## A hunt through crystals of four elements for a given band gap

Candidate by candidate, AM05 calculations in ABINIT test 14 crystals of four elements for a band gap within 0.100 eV of 2.617 eV. A prior relaxation with PBEsol fixes the crystal structures used here.

For each candidate, the table lists the mean atomic mass, which is known beforehand.

```
candidate              mean atomic mass (u)
Li6AsClO5 (F-43m)                     17.85
ZnSiSbAs (I2_12_12_1)                 72.54
ZnSiSbP (I2_12_12_1)                  61.55
Ba2NbBiO6 (I4/m)                      67.25
Si3GeSn2N8 (Pm)                       36.17
Sc2ZrAs2Se2 (Pmmm)                    69.85
KLiTa2O6 (R3)                         50.39
K2TaNbO6 (P4/mmm)                     44.80
MgZnSi2S6 (P1)                        33.82
ZrTiPb2O6 (Fm-3m)                     64.95
YScSi2O7 (C2)                         27.46
Ga4SbAsP2 (Pmm2)                      67.19
SrTi2SnO6 (P4/mmm)                    39.81
Hf2SiSnO8 (I-4m2)                     52.65
```

Earlier results for crystals of four elements show that those with a higher mean atomic mass mostly have a smaller band gap. This trend guides the choice of candidates.

First up is SrTi2SnO6, yielding 0.977 eV. To raise the value, we try YScSi2O7, with a mean atomic mass of 27.46 u, which is lower. It returns 4.777 eV. A straight line through the last two results puts the target at a mean atomic mass of about 34.48 u. Of the remaining candidates, MgZnSi2S6 comes nearest with 33.82 u, and it gives 2.557 eV. This crystal fits the target, and the search finishes after three runs.